For Hf3NbN4 (R-3m), we vary the biaxial strain in the (0001) plane until the volume per atom matches 10.921 Å³ within 0.020 Å³. All runs use PET-OMAD-S in UPET. The available settings are limited to -3, -2, -1 and 0 %.

At 0 %, the first calculation yields 11.151 Å³.

We know that stretching a crystal usually gives it more volume. As the present value is too high, the search continues with −1 % and obtains 11.030 Å³.

A straight line through the last two runs reaches the target at about −1.9 %. The nearest available setting is −2 %, which gives 10.923 Å³.

This meets the target: at −2 %, the value is 10.923 Å³, after three runs in total.